The aim is the biaxial strain in the (001) plane at which the density of ZrTi2Pb3O9 (Cm) comes to 7.936 g/cm³, within 0.008 g/cm³. The runs use PET-MAD-S 1.6 in UPET. The accessible settings are limited to -0.5, 0, +0.5 and +1 %.

At 0 %, the first run yields 7.876 g/cm³. The value so far is too low. Since stretching a crystal usually lowers its density, the next run uses -0.5 %, which gives 7.936 g/cm³. The result lies close enough to 7.936 g/cm³, within the tolerance, and the search is complete.